This search looks for the biaxial strain in the (001) plane that gives Ge5Sn3C2 (Imm2) an in-plane stress of 1.739 GPa, within 0.300 GPa. All runs use PBE in VASP. Runs can only be done at the following settings: -3, -1.5, +1.5 and +3 %.

Starting at −3 %, we get −3.341 GPa. We know that more stretching needs more tensile stress. With the current value too low, that points toward +1.5 %, which comes out at 1.611 GPa. That lands within the tolerance, so we are done after two runs.